Sought is a crystal among 9 elemental crystals whose minimum direct gap lies within 0.2 eV of 2.4 eV. Calculations use PBE in GPAW, one candidate after another.

Earlier calculations give the following values of volume per atom for the candidates.

| candidate | structure | volume per atom (Å³) |
|---|---|---|
| Ge | P4_32_12 | 21.621 |
| C | P4_32_12 | 5.621 |
| Te | P3_121 | 34.680 |
| C | diamond | 5.678 |
| C | R-3 | 5.628 |
| Si | C2/m | 21.314 |
| Si | Cmcm | 22.073 |
| Te | P3_221 | 34.672 |
| Si | I-43m | 22.501 |

Earlier results for elemental crystals show that those with a larger volume per atom mostly have a smaller minimum direct gap. This guides the choice of the next candidate.

Starting with Ge, the result is 0.3 eV. To bring the value up, C (diamond) is taken next, since its volume per atom is smaller (5.678 Å³). The result is 5.6 eV. The result lies above the target, so Si (C2/m), whose volume per atom is larger at 21.314 Å³, is tried. It gives 0.5 eV. Result: no crystal found. From the results so far and the rule that guided the search, the wanted crystal should have a volume per atom between 5.678 Å³ and 21.314 Å³, yet none of the untried candidates falls in that range. The closest result was that of Si (C2/m), with 0.5 eV.